To find out which share of Sn replaced by In gives SiSn2Pb (Pmm2) a density of states near the Fermi level of 0.204 states/eV per atom, within 0.005 states/eV per atom, we carry out a series of PBE calculations in VASP. Calculations are available only at the following settings: 0, 6.25, 12.5 and 25 %.

At 12.5 %, the first run gives 0.249 states/eV per atom.

Since the result is too high and one point says nothing about the trend, we add a run at 6.25 %. It gives 0.203 states/eV per atom.

This is within the tolerance, so the search ends here after two runs.